The aim was to identify which of 15 crystals of three elements had a Debye temperature of 633.1 K within 10.0 K. Candidates were calculated one after the other with MACE-MPA-0 in MACE 0.3.16.

Prior calculations supplied the volume per atom for the candidates, which is tabulated as follows.

\begin{tabular}{lr}
\hline
candidate & volume per atom (Å³) \\
\hline
CdSnS2 (P4/mmm) & 22.9 \\
MnPtGe (P4\_2/mmc) & 18.1 \\
Lu2HgS4 (spinel) & 25.0 \\
NbRuSi (half-Heusler) & 17.7 \\
ZnRuAs2 (R3m) & 22.0 \\
Ni3PdSi4 (Pm) & 12.8 \\
ZnPb3Se4 (Pm-3m) & 27.7 \\
Al3InO6 (C2/m) & 11.1 \\
Na2GeS3 (Cmc2\_1) & 25.7 \\
Y2ZnO4 (R3m) & 14.9 \\
ZrNbO4 (Pmc2\_1) & 11.7 \\
FeNi2Pt (Imma) & 12.6 \\
HfTaSi (Ima2) & 17.4 \\
LaYCl6 (P-3) & 26.1 \\
Ta4Co7Cu (C2/m) & 12.8 \\
\hline
\end{tabular}

Earlier results for crystals of three elements showed that those with a larger volume per atom mostly had a lower Debye temperature. This trend guided the choice of candidates.

We began with CdSnS2, which gave 236.0 K. Since the value fell short of the target, the next candidate was chosen with a smaller volume per atom. The calculation for Al3InO6 (11.1 Å³) yielded 638.5 K. The result met the target of 633.1 K within the tolerance, and this crystal was taken as the one sought.